To find the biaxial strain in the (100) plane for which the minimum optical phonon frequency of WP2 (Cmc2_1) is 162.84 cm⁻¹ (within 0.80 cm⁻¹), I ran a series of r2SCAN calculations in the unnamed plane-wave code. Only -2, -1, 0, +1 and +2 % can be used as settings.

At +2 %, the first calculation yields 153.94 cm⁻¹. The value from the first run, taken at an end of the range, was too low. The settings left to try all lie on the same side of it. Of these, +1 % is next, with a result of 158.53 cm⁻¹. A straight line through the last two runs reaches the target at about +0.1 %. The nearest available setting is 0 %, which gives 162.72 cm⁻¹. This falls within the tolerance, which ends the search after three runs.